The task is to find the biaxial strain in the (100) plane at which the density of Cs2Rb2BrCl3 (P4mm) reaches 3.57 g/cm³, within 0.01 g/cm³. We answer this with PBE calculations in VASP. Runs can only be done at the following settings: -0.8, 0, +0.8 and +1.6 %.

The first setting is +1.6 %, which gives 3.54 g/cm³. It helps to remember that stretching a crystal usually lowers its density. Our value is too low, so 0 % is the next setting on the right side, and it gives 3.60 g/cm³. From the last two runs, a linear estimate puts the target at roughly +0.80 %. We run at +0.8 %, as close as we can get, and obtain 3.57 g/cm³. That falls within the tolerance, so the search is finished.